Selecting from crystals of space group F222 that contain germanium for a required density of states near the Fermi level

The question here is which of 9 crystals of space group F222 that contain germanium has a density of states near the Fermi level of 0.560 states/eV per atom, within 0.010 states/eV per atom. We calculate the density of states near the Fermi level for one candidate at a time, using PBEsol in SIESTA.

Earlier calculations provide the volume per atom of every candidate, as summarized in the following table.

| candidate | volume per atom (Å³) |
|---|---|
| VNiSi2Ge2 | 13.39 |
| ScVGe4 | 16.03 |
| LuVGe4 | 16.78 |
| HfNiSi2Ge2 | 15.16 |
| TiNiSi2Ge2 | 14.04 |
| ScNbGe4 | 16.79 |
| NbNiSi2Ge2 | 14.47 |
| ZrNiSi2Ge2 | 15.34 |
| ZrTiSi2Ge2 | 16.01 |

In crystals of space group F222 that contain germanium, as earlier results show, the density of states near the Fermi level mostly decreases as the volume per atom becomes larger. This served as our guide in the search. For LuVGe4, the first candidate, the calculated density of states near the Fermi level is 0.442 states/eV per atom. The last result falls short, so we go to ZrTiSi2Ge2, where the volume per atom is smaller (16.01 Å³). The calculation gives 0.350 states/eV per atom. ZrTiSi2Ge2 did not behave as the rule of thumb predicts, so the volume per atom is not all that counts. The search continues from here. Since the value is too low, the next choice is NbNiSi2Ge2, with a smaller volume per atom of 14.47 Å³. Its result is 0.638 states/eV per atom. A linear estimate from the last two results gives a volume per atom of about 14.89 Å³. The closest remaining candidate is HfNiSi2Ge2, at 15.16 Å³. It gives 0.562 states/eV per atom. This crystal therefore meets the requirement, which completes the search after four runs.